Here the question is which of 12 crystals that contain oxygen gives a minimum direct gap of 3.74 eV. A deviation of 0.10 eV is allowed. The minimum direct gap is calculated candidate by candidate, using BLYP in SIESTA. The formation energy of every candidate is known from earlier calculations. Here they are.

```
candidate	formation energy (eV/atom)
MgZn2O3 (P6_3mc)	-2.0798
Zn5CdO6 (Cm)	-1.5132
Li3VO4 (Pmn2_1)	-2.6133
LiNb2AgO6 (R3)	-2.4661
ScTaO4 (P2/c)	-3.5165
LaGa2BiO6 (R3)	-2.0355
Zr2HfPb3O9 (Cmmm)	-2.6608
Ca2ScNbO6 (P4/mmm)	-3.2431
NaLaHf2O6 (I-42m)	-3.4554
MgTi2O5 (Pmmn)	-3.1318
NaLaSn2O6 (I-42m)	-2.0364
ZrHf3O8 (Amm2)	-3.7340
```

Earlier results for crystals that contain oxygen show a trend. Those with a higher formation energy mostly have a smaller minimum direct gap. This guides the choice.

LiNb2AgO6 is calculated first. The result is 2.35 eV. This lies below the target. A lower formation energy should help. Ca2ScNbO6 is taken next, with a formation energy of -3.2431 eV/atom. The result is 1.38 eV. The result for Ca2ScNbO6 moved away from the target. This goes against the rule of thumb. So the formation energy is not all that counts. The search goes on. To bring the value up, a crystal with a lower formation energy is needed. ZrHf3O8, with a formation energy of -3.7340 eV/atom, gives 4.28 eV. Draw a straight line through the last two results. It reaches the target near a formation energy of -3.6426 eV/atom. The closest remaining candidate is ScTaO4, with -3.5165 eV/atom. Its result is 3.86 eV. The last two results define a straight line. That line meets the target at a formation energy near -3.4544 eV/atom. So NaLaHf2O6 is next, at -3.4554 eV/atom. It yields 3.75 eV. The search ends here. This crystal is the one sought.